At which biaxial strain in its plane does the minimum direct gap of ScGe2SbSe5 (single layer) come to 0.663 eV, within 0.004 eV? Runs with WC in PySCF were made to find out. These calculations used structures relaxed previously with PBEsol. Runs were possible only at the following settings: -2, 0, +1 and +2 %.

A first run at 0 % gave 0.716 eV. The value was too high. With only one run, the direction was unknown, so a second run followed at -2 %, giving 0.752 eV. A linear estimate from the last two runs put the target at about +2.9 %. The run was made at +2 %, the nearest available, and gave 0.665 eV. That met the target of 0.663 eV within the tolerance, so the search stopped.